Which of these 15 crystals that contain niobium has a formation energy of -1.1491 eV/atom, to within 0.0900 eV/atom? We work through them one at a time with PBE in VASP 6.6.1.

The candidates and their known mean atomic mass are listed in the table below.

| candidate | mean atomic mass (u) |
|---|---|
| Ti3NbN4 (Pm-3m) | 36.6 |
| ScNbTe2 (P-3m1) | 98.3 |
| Nb4Mn4As7 (Fmm2) | 74.4 |
| Nb5VN6 (P-6m2) | 50.0 |
| TaNb4C2N3 (Pm) | 61.9 |
| Li3NbFe3O8 (R-3m) | 27.3 |
| Cs4NbTlBr12 (R-3m) | 99.3 |
| NaNbO2 (P3m1) | 37.0 |
| TaNbAg2O6 (C2) | 58.6 |
| Zr5NbN6 (P-3m1) | 52.8 |
| Ta2NbVO8 (Cmm2) | 52.8 |
| ZrHf2NbN4 (Pmm2) | 74.6 |
| Ba3ZrNbSnO9 (Amm2) | 57.3 |
| Nb3CoNi7 (Cm) | 68.0 |
| TiNb3Ru4 (P4/mmm) | 91.4 |

For crystals that contain niobium, earlier results show a formation energy that is mostly higher where the mean atomic mass is higher. We let this guide which candidate to try.

First up is Nb3CoNi7, with a result of -0.2714 eV/atom. Above target, so we go to NaNbO2, whose mean atomic mass is lower at 37.0 u. Result: -1.6873 eV/atom. A linear estimate from the last two results points to a mean atomic mass of about 48.8 u. The closest remaining candidate is Nb5VN6, at 50.0 u. It gives -1.1163 eV/atom. The result lies within the tolerance, so this crystal is the one we wanted.